We search for the biaxial strain in the (001) plane that brings the band gap of Ga3AlN4 (Pm) to 2.530 eV within 0.010 eV, using PBE+D3 in SIESTA. Runs are available at -3, -2, -1 and 0 % and at no other setting.

A first calculation at 0 % gives 2.335 eV. With the first run at an end setting already too low, the search continues in the one direction left open. It tries -1 % and obtains 2.413 eV. The change points the right way but falls short. We go on to -2 % and obtain 2.476 eV. From the last two runs, a linear estimate puts the target at about -2.9 %. The run at -3 %, the nearest available setting, returns 2.528 eV. This falls inside the tolerance, and no further run is needed.

All runs described so far appear below, listed in the order of execution.

| strain (%) | band gap (eV) |
|---|---|
| 0 | 2.335 |
| -1 | 2.413 |
| -2 | 2.476 |
| -3 | 2.528 |